Search among films that contain gallium for a target ionisation energy

An ionisation energy of 5.40 eV, within 0.03 eV, is looked for among 11 films that contain gallium. Candidates are calculated singly with PBE+D3(BJ) in GPAW 26.7.0. The crystal structures had been relaxed with PBEsol before these calculations.

Values of band gap, known for each candidate from previous calculations, are summarised in the following table.

\begin{tabular}{lrrr}
\hline
candidate & crystal structure & film & band gap (eV) \\
\hline
GaSb(11-20) & wurtzite & 4.3 Å & 1.34 \\
AlGaInSb3(010) & Imm2 & 4.4 Å & 0.86 \\
GaInBiSb(11-20) & R3m & 9.1 Å & 0.45 \\
GaP(110) & zinc blende & 3.8 Å & 1.92 \\
Li3AlGa2O6(010) & C2/m & 8.6 Å & 2.70 \\
GaAlN2(11-20) & P3m1 & 7.9 Å & 2.22 \\
GaIn2P3(100) & I-4m2 & 10.1 Å & 0.95 \\
Ga3SbAsP(11-20) & P3m1 & 6.1 Å & 0.24 \\
GaAlP2(11-20) & P3m1 & 5.8 Å & 1.16 \\
AlGa2P2N(11-20) & P3m1 & 3.6 Å & 2.25 \\
GaInAsN(11-20) & P3m1 & 3.7 Å & 1.98 \\
\hline
\end{tabular}

Among films that contain gallium, a larger band gap has mostly been found together with a higher ionisation energy in earlier results. The choice of the next candidate was guided by this.

GaSb(11-20) is calculated first, and its ionisation energy comes out as 4.88 eV. Since the value is too low, a larger band gap is looked for. AlGa2P2N(11-20) (2.25 eV) is chosen and gives 5.79 eV. Following a straight line through the last two results, a band gap of about 1.86 eV should fit. GaP(110), with 1.92 eV, is the nearest remaining and gives 5.50 eV. Search outcome: no match. According to the guiding rule and the values computed so far, the wanted crystal should have a band gap in the range 1.34 eV to 1.92 eV. No candidate left untested falls within this range. The closest value, 5.50 eV, was given by GaP(110).